Finding the pressure that gives ZrTi3O8 (P-4m2) its wanted lattice parameter a

Calculations with rigid-ion Morse in LAMMPS tell us at which pressure the lattice parameter a of ZrTi3O8 (P-4m2) equals 3.8204 Å within 0.0030 Å. The available runs use 0, 4, 8, 12 and 16 GPa, and nothing lies in between.

The first run, at 0 GPa, gives 3.8864 Å. The current result is too high. Since pressure usually shortens the lattice parameters, the next run moves to 4 GPa, which gives 3.8669 Å. A linear estimate from the last two runs puts the target near 13.5 GPa. We run the nearest available setting, 12 GPa, and obtain 3.8342 Å. A linear estimate gives about 15.4 GPa. Since 16 GPa is the nearest available setting, we run it and get 3.8202 Å. That is close enough to the target of 3.8204 Å, and the search ends here.

We now gather the runs described so far into one table, keeping the order in which they are carried out.

```
pressure (GPa),a (Å)
0,3.8864
4,3.8669
12,3.8342
16,3.8202
```